Which of 11 chlorine-doped crystals has a change in volume per atom of 3.0 %, within 0.1 %? The change in volume per atom is calculated with PET-OMat-S in UPET 0.3.1 for one candidate at a time. The following table reports the distance to the site's neighbours of each candidate from earlier calculations.

```
candidate	crystal structure	defect	mean distance to neighbours (Å)
VAg3O4	C2/c	Cl-doped, cell of 32 atoms	2.2900
AgHF2	R-3m	Cl-doped, cell of 32 atoms	1.7615
ZrTe	NiAs type	Cl-doped, cell of 36 atoms	2.8551
TaNbN	P31m	Cl-doped, cell of 27 atoms	2.3624
Ge2SnTe2Se	P3m1	Cl-doped, cell of 24 atoms	3.0772
VTl3Se4	I-43m	Cl-doped, cell of 32 atoms	2.2312
Ge4TeSe2S	R3m	Cl-doped, cell of 32 atoms	2.8763
Mg2SeS	F-43m	Cl-doped, cell of 32 atoms	2.6984
MgPbSeS	R3m	Cl-doped, cell of 28 atoms	2.7326
CaTiGeO5	C2/c	Cl-doped, cell of 32 atoms	2.2148
LaPO4	I4_1/amd	Cl-doped, cell of 36 atoms	2.0781
```

Among chlorine-doped crystals, a larger distance to the site's neighbours mostly goes with a smaller value of change in volume per atom, according to earlier results. The search makes use of this.

The calculation for Cl-doped Ge2SnTe2Se, taken first, yields 0.6 %. This result is too low, so the next candidate has a smaller distance to the site's neighbours: Cl-doped TaNbN, with 2.3624 Å. It gives 3.5 %. This result is too high, so the next candidate has a larger distance to the site's neighbours: Cl-doped Mg2SeS, with 2.6984 Å. It gives 0.9 %. The search ends without a match. According to the results obtained and the rule guiding the search, the wanted crystal should have a distance to the site's neighbours between 2.3624 Å and 2.6984 Å, yet no candidate still untried falls in this range. The nearest value, 3.5 %, belongs to Cl-doped TaNbN.